This section searches 13 crystals of space group P-6m2 that contain carbon for one with an elastic constant C13 of 82.6 GPa within 9.0 GPa. Each candidate's elastic constant C13 is calculated in turn with MACE-MPA-0, using MACE. The mean nearest-neighbour distance of each candidate is known from earlier calculations and is listed below.

```
candidate  mean nearest-neighbour distance (Å)
Nb6AlSiC4                               2.3018
RuMoCN                                  2.1676
Ca3NbAs2C                               2.6286
Ca3TiAs2C                               2.6281
TiNb4C2N3                               2.2257
Ca3HfAs2C                               2.6494
Zr4ZnPbC2                               2.5005
Ca3ZrAs2C                               2.6708
TaMoC2                                  2.2187
Nb4MoC2N3                               2.2180
TiNbAlC                                 2.3224
Nb4WC2N3                                2.2190
NbCrC2                                  2.1183
```

For crystals of space group P-6m2 that contain carbon, previous results indicate that the elastic constant C13 is mostly lower where the mean nearest-neighbour distance is larger, and the search makes use of this.

Starting with TaMoC2 gives an elastic constant C13 of 260.6 GPa.

The result lies above the target. The next choice, Ca3TiAs2C, has a larger mean nearest-neighbour distance of 2.6281 Å and gives 34.3 GPa.

Linear estimate from the last two results: mean nearest-neighbour distance about 2.5407 Å. Closest remaining candidate: Zr4ZnPbC2, at 2.5005 Å. Result: 58.4 GPa.

Drawing a straight line through the two latest results gives a mean nearest-neighbour distance of about 2.3724 Å. TiNbAlC, with 2.3224 Å, is the nearest of those remaining and gives 77.7 GPa.

With this the search is complete after four runs: this is the crystal required.